Which of 12 films with (11-20) faces has a minimum direct gap of 1.071 eV, within 0.090 eV? We answer this one candidate at a time. Each calculation uses PBEsol in VASP. Each candidate's mean nearest-neighbour distance was calculated before. The values are listed here.

| candidate | crystal structure | film | mean nearest-neighbour distance (Å) |
|---|---|---|---|
| In5Sb3As2(11-20) | R3m | 9.0 Å | 2.719 |
| Ga4InSbAs4(11-20) | R3m | 4.1 Å | 2.446 |
| Al4InSb5(11-20) | R3m | 8.8 Å | 2.677 |
| Zn5TeSe2S2(11-20) | R3m | 4.0 Å | 2.324 |
| Ga4InSb5(11-20) | R3m | 4.4 Å | 2.628 |
| SrCeO3(11-20) | P3m1 | 5.7 Å | 2.206 |
| AlB4As5(11-20) | R3m | 3.5 Å | 2.018 |
| Ga2PN(11-20) | P3m1 | 3.5 Å | 1.941 |
| MgSnSb2(11-20) | R3m | 9.3 Å | 2.767 |
| MgCdS2(11-20) | P3m1 | 6.1 Å | 2.418 |
| CaZnCdSb2(11-20) | P3m1 | 9.1 Å | 2.807 |
| Ge3Pb2Te5(11-20) | – | 10 Å, Pb at the surface | 2.847 |

For films with (11-20) faces, mean nearest-neighbour distances and minimum direct gaps mostly move in opposite directions in earlier results. So a larger mean nearest-neighbour distance points to a smaller minimum direct gap. The choice follows this rule.

Ga2PN(11-20) is calculated first. Its minimum direct gap is 2.248 eV.

The value is too high. We choose MgCdS2(11-20), whose mean nearest-neighbour distance is larger, at 2.418 Å. It returns 2.577 eV.

This result of MgCdS2(11-20) runs against the guide. So the mean nearest-neighbour distance is not the only thing that counts. We go on with the search. Since the result is too high, the next candidate has a larger mean nearest-neighbour distance. For Ge3Pb2Te5(11-20) (2.847 Å), we obtain 0.315 eV.

A linear estimate asks for a mean nearest-neighbour distance of about 2.704 Å. Of the remaining crystals, In5Sb3As2(11-20) is nearest, with 2.719 Å. This gives 0.757 eV.

The linear estimate from the last two results is a mean nearest-neighbour distance of about 2.628 Å. The closest remaining candidate is Ga4InSb5(11-20), with 2.628 Å. Its result is 1.234 eV.

Draw a straight line through the last two points. It meets the target near a mean nearest-neighbour distance of 2.659 Å. Al4InSb5(11-20) is closest, at 2.677 Å, and yields 1.083 eV.

This crystal meets the target of 1.071 eV. The search stops here.